The search looks among 11 films that contain indium for one with an electron affinity of 4.364 eV, within 0.040 eV. Each candidate is calculated in turn with PBE in CP2K 2026.2. For each candidate, the mean nearest-neighbour distance was calculated earlier. These values appear below.

| candidate | crystal structure | film | mean nearest-neighbour distance (Å) |
|---|---|---|---|
| InSb(110) | zinc blende | 9.3 Å | 2.87 |
| AlIn2Cu3SeO5(100) | – | 14 Å, Se at the surface | 1.96 |
| In2SbP(110) | – | 8 Å, Sb at the surface | 2.60 |
| ScInN2(010) | – | 9 Å, Sc at the surface | 2.24 |
| AlGa2InO6(100) | – | 12 Å, In at the surface | 1.88 |
| In2AsN(110) | – | 9 Å, N at the surface | 2.32 |
| In2PN(11-20) | P3m1 | 5.8 Å | 2.25 |
| InP(10-10) | wurtzite | 10.8 Å | 2.55 |
| InBP2(11-20) | R3m | 5.4 Å | 2.09 |
| AgInTe2(110) | I-42d | 4.6 Å | 2.76 |
| InAs(110) | – | 9 Å, As at the surface | 2.65 |

Earlier results for films that contain indium show that those with a larger mean nearest-neighbour distance mostly have a smaller electron affinity. This trend guided the choice of candidates. First, InAs(110) is tried. It gives an electron affinity of 4.027 eV. The result is too low. The next crystal, InP(10-10), has a smaller mean nearest-neighbour distance of 2.55 Å. It yields 4.346 eV. This is the crystal that was looked for. No further crystals were checked.